## Screening crystals of space group P-3m1 by density

The aim is to find which of 11 crystals of space group P-3m1 has a density of 9.21 g/cm³ to within 0.20 g/cm³. Candidates are taken one at a time and calculated with r2SCAN in VASP 6.6.1.

The mean atomic mass is known beforehand for all candidates and is given in the following table.

\begin{tabular}{lr}
\hline
candidate & mean atomic mass (u) \\
\hline
Ca2MgO3 & 25.4 \\
ZrAl4C4 & 27.5 \\
W2Mo & 154.5 \\
Na2PtSi2 & 59.4 \\
Mg2ZnS3 & 35.0 \\
ScAlInN3 & 38.1 \\
ScBiO3 & 60.4 \\
ZrPb2O6 & 66.8 \\
ScBP2 & 29.4 \\
Ba2SrV3O9 & 43.9 \\
ZrMo3N4 & 54.4 \\
\hline
\end{tabular}

Earlier results for crystals of space group P-3m1 show that those with a higher mean atomic mass mostly also have a higher density. We used this to guide the choice of candidates. The first candidate is Na2PtSi2, and its density comes out as 3.45 g/cm³. The last result falls short, so we go to W2Mo, where the mean atomic mass is higher (154.5 u). The calculation gives 16.15 g/cm³. To bring the value down, we take ZrPb2O6, which has a lower mean atomic mass (66.8 u). This gives 9.15 g/cm³. This is within the tolerance of the target value, so this crystal is the one we wanted and no further candidates need to be checked.